### Search over pressure for a target density in CaCdHg6S8 (P-42m)

At which pressure does the density of CaCdHg6S8 (P-42m) come to 6.22 g/cm³, within 0.05 g/cm³? We answer this with SevenNet-0 runs in SevenNet 0.13.0. The only settings we can calculate are 0, 2, 4 and 8 GPa.

Starting point 0 GPa. Result: 6.07 g/cm³. We know that pressure raises the density. With the value too low, the next setting is 2 GPa, and it returns 6.32 g/cm³. No setting meets the target. The neighbouring settings 0 GPa and 2 GPa bracket 6.22 g/cm³, yet both miss the tolerance. 2 GPa comes closest at 6.32 g/cm³, and linear interpolation puts the target near 1.2 GPa.